Which of 11 crystals of three elements has an effective hole mass of 1.30 mₑ, within 0.10 mₑ? To find out, we calculate the effective hole mass with r2SCAN in the unnamed plane-wave code for one candidate after another. The table below lists the band gap of each candidate, taken from earlier calculations.

```
candidate,band gap (eV)
ScAlO3 (C2/c),4.5
CsPbCl3 (cubic perovskite),2.5
BaW2S6 (C2/m),0.8
LiAgCl2 (R-3m),3.1
Hf3Si3N8 (P-6),2.8
Al2SbAs (P-4m2),1.1
LiScO2 (P4_12_12),4.9
Zr2SO3 (Pmn2_1),1.5
Si3GeO8 (C2/m),4.9
ZrGeO4 (P2_1/c),3.2
AlGa5P6 (C222),1.9
```

For crystals of three elements, earlier results suggest that a larger band gap usually comes with a larger effective hole mass, and the search follows this.

1. First we calculate BaW2S6, which gives 0.66 mₑ.
2. Since the value falls short of the target, Zr2SO3 was taken next because of its larger band gap of 1.5 eV. The result is 1.28 mₑ.

This is the crystal we were looking for, and the search ends here.